Which biaxial strain in the (0001) plane brings the mean nearest-neighbour distance of Hf2TiSe5S (P3m1) to a set value

We look for the biaxial strain in the (0001) plane that brings the mean nearest-neighbour distance of Hf2TiSe5S (P3m1) to 2.6149 Å, allowing a deviation of 0.0006 Å. The runs are rev-vdW-DF2 calculations carried out in VASP. Here the available settings are 0, +0.5, +1 and +1.5 %, and results exist for no others.

A first calculation at 0 % yields 2.6075 Å.
We know that stretching a crystal usually moves its atoms apart. With the value so far too low, this tells us to continue with +1 %, and that run yields 2.6150 Å.
This is within the tolerance, so the search ends here after two runs.